The question was which of 11 crystals of space group Fm-3m had an effective electron mass of 0.350 mₑ, within 0.010 mₑ. The effective electron mass was calculated with PBEsol in the unnamed code, one candidate at a time.

The band gap of each candidate was known from earlier calculations and is listed in the following table.

| candidate | band gap (eV) |
|---|---|
| LaNbPb2O6 | 1.57 |
| BaCaTi2O6 | 1.85 |
| Sr2SiGeO6 | 1.35 |
| K2NaAlF6 | 7.03 |
| TaAlPb2O6 | 2.62 |
| K2TaSbO6 | 2.63 |
| Cs2AgSbCl6 | 1.13 |
| ScNbPb2O6 | 2.52 |
| YNbPb2O6 | 2.22 |
| Ca6BiSbN2 | 0.32 |
| Mg2ZrHfO6 | 0.80 |

In choosing among the candidates, use was made of earlier results for crystals of space group Fm-3m: those with a larger band gap had mostly shown a larger effective electron mass. A first calculation, for BaCaTi2O6, gave an effective electron mass of 0.550 mₑ. This was too high, so a crystal with a smaller band gap was taken next: Ca6BiSbN2, whose band gap was 0.32 eV. It gave 0.128 mₑ. A straight line through the last two results put the target at a band gap of about 1.12 eV. Of the candidates left, Cs2AgSbCl6 came nearest, at 1.13 eV, and it gave 0.349 mₑ. It was thus the crystal that had been looked for, with a result matching the target of 0.350 mₑ.